Calculations with r2SCAN in VASP are used to find which of 9 crystals that contain scandium reaches a formation energy of -3.65 eV/atom, within 0.10 eV/atom. We go through the candidates one by one. We start from values found in earlier calculations. The following table gives the mean nearest-neighbour distance for each candidate.

```
candidate              mean nearest-neighbour distance (Å)
Rb2KScF6 (I4/m)                                      2.247
ScPdSn (half-Heusler)                                2.762
ScIn2N3 (Cmc2_1)                                     2.123
ScInN2 (P4/mmm)                                      2.290
ScPt3 (Cu3Au type)                                   2.817
LaYScAlO6 (R3)                                       2.010
ScInN2 (R-3m)                                        2.278
Sc6AlIn3N10 (Amm2)                                   2.196
Sc2In (P6_3/mmc)                                     2.990
```

We can make use of earlier results for crystals that contain scandium. In those, the mean nearest-neighbour distance and the formation energy mostly rise together, so a larger mean nearest-neighbour distance points to a higher formation energy.

The search opens with Sc6AlIn3N10, whose formation energy turns out to be -1.38 eV/atom.

That is too high, so next we pick a crystal with a smaller mean nearest-neighbour distance: LaYScAlO6, at 2.010 Å. It gives -3.59 eV/atom.

This is within the tolerance of the target, so this crystal is the one we were looking for.